This section looks for the biaxial strain in the (0001) plane that gives Tl2SnAs2S6 (P-3) a strain normal to the plane of -1.93 %, allowing a tolerance of 0.20 %. The calculations were carried out with PET-OMAD-S in UPET. Only a fixed set of settings was available for the calculations, namely -2.4, -1.2, +1.2 and +2.4 %, so the answer has to be one of these.

Starting at -1.2 % gives a value of 1.17 %.

It is known that a crystal that is stretched in a plane usually gets thinner across it. As the result up to this point was too high, this pointed towards +2.4 %, which gave -1.83 %. This is close enough to -1.93 % to meet the tolerance, and so the search ended.